## Tuning the band gap of CdSiCS (P3m1) by strain along [0001] under uniaxial stress

The target is a band gap of 1.522 eV for CdSiCS (P3m1), within 0.010 eV. We calculate with G0W0@PBEsol in VASP 6.6.1 to locate the strain along [0001] under uniaxial stress that gives it. We take the crystal structures as relaxed with PBEsol and do not relax them again. Runs are available at -1.5, -1, -0.5 and 0 % and at no other setting.

The first run, at 0 %, gives 1.451 eV.
With the first run at an end setting already too low, the search continues in the one direction left open. It tries −1 % and obtains 1.596 eV.
A straight line through the two latest points meets the target near −0.49 %. At −0.5 %, the closest available setting, we obtain 1.526 eV.
This is within the tolerance, so the search ends.